Reaching a chosen volume per atom in AlGaO3 (Cm) by adjusting the pressure

At which pressure does AlGaO3 (Cm) attain a volume per atom of 9.39 Å³, within 0.20 Å³? PET-OMat-S calculations in UPET address this. Within this study, simulations are restricted to 0, 5, 10 and 20 GPa.

The first run, at 0 GPa, gives 10.31 Å³. At this stage the result is too high. It is known that pressure lowers the volume per atom. The search therefore moves to 5 GPa, which yields 10.02 Å³.

Next comes 20 GPa, the setting closest to the linear estimate of about 15.9 GPa. It gives 8.94 Å³. From a straight line through the two latest results, the target lies near 13.7 GPa. We use 10 GPa, the closest setting, and obtain 9.77 Å³. No setting meets the tolerance. The target of 9.39 Å³ lies between the results for the neighbouring settings 10 GPa and 20 GPa, yet neither is close enough. The closest is 10 GPa, with 9.77 Å³. A straight line between the two results reaches the target at about 14.6 GPa.